### HfCdCu2O4 (C2/m): choosing the biaxial strain in the (001) plane to reach a given minimum direct gap

This section determines the biaxial strain in the (001) plane at which HfCdCu2O4 (C2/m) has a minimum direct gap of 1.17 eV, to within 0.01 eV, using PBE calculations in CP2K. Only a fixed set of settings could be run, namely 0, +1, +2 and +3 %.

I began at 0 %, which gave 1.28 eV. At the extreme setting used first, the result came out too high. This left settings on one side only, and the following run, at +2 %, gave 1.16 eV. This falls within the tolerance, and the search was complete. An interpolation between the runs places the exact value of 1.17 eV at about +1.83 %.